Selection from crystals of two elements by minimum direct gap

Calculations with WC+SOC (GPAW 26.7.0) were run on one candidate after the other to find which of 11 crystals of two elements has a minimum direct gap of 1.7 eV, with a tolerance of 0.2 eV. Structural relaxation had been carried out separately with PBEsol, prior to the calculations reported here.

For each candidate, the known mean atomic mass is given in the following table.

| candidate | mean atomic mass (u) |
|---|---|
| SiC (zinc blende) | 20.05 |
| Li2Te (antifluorite) | 47.16 |
| SnC (zinc blende) | 65.36 |
| ScN (P6_3/mmc) | 29.48 |
| SiGe (zinc blende) | 50.36 |
| GaN (zinc blende) | 41.87 |
| GaN (wurtzite) | 41.87 |
| AlN (wurtzite) | 20.49 |
| BN (wurtzite) | 12.41 |
| TiC (zinc blende) | 29.94 |
| GaP (R-3m) | 50.35 |

Since, for crystals of two elements, a higher mean atomic mass has mostly been found together with a smaller minimum direct gap, this trend served as a guide for the choice. For BN, the first candidate, the result is 8.2 eV. Too high. A crystal with a higher mean atomic mass is chosen, SnC (65.36 u), and gives 0.7 eV. Below target. Next is SiGe, chosen for its lower mean atomic mass (50.36 u), with the result 1.6 eV. The search thus ends with this crystal, which meets the target within the tolerance.